### Search among crystals that contain zirconium for a specified density

From a set of 10 crystals that contain zirconium, a crystal with a density of 7.0 g/cm³ (tolerance 0.2 g/cm³) is sought. The calculations are carried out with PET-OMAD-S in UPET 0.3.1, for one candidate at a time.

For all candidates, the mean atomic mass is available in advance, as shown below.

```
candidate           mean atomic mass (u)
ZrHf7Si8 (Pmmm)                    97.83
ZrHf2NbO8 (P-4m2)                  55.76
ZrSi2Ge3N8 (C2)                    34.10
ZrHfTi2NbN5 (Imm2)                 52.84
ZrHf2TiN4 (Cm)                     69.01
Zr5SiN8 (F-43m)                    42.59
ZrSb2 (Fddd)                      111.58
PbZrO3 (P4mm)                      69.28
ZrHf3N4 (Pm-3m)                    85.34
Zr2Nb3C2N3 (Cm)                    52.72
```

The search is guided by earlier results for crystals that contain zirconium: in these, a higher mean atomic mass is mostly accompanied by a higher density.

Zr5SiN8 is taken as the starting candidate, and its density is found to be 5.6 g/cm³. Too low. The search turns to ZrHf2NbO8, whose mean atomic mass of 55.76 u is higher, and finds 8.6 g/cm³. A straight line through the last two results puts the target at a mean atomic mass of about 48.74 u. Among the remaining candidates, Zr2Nb3C2N3 comes nearest, with 52.72 u, and it gives 7.8 g/cm³. After three runs, the search is closed without a result. The rule used to select candidates, taken together with the values already computed, places the required mean atomic mass between 42.59 u and 52.72 u. No untried candidate lies in this range. Of the crystals examined, Zr2Nb3C2N3 came nearest, with 7.8 g/cm³.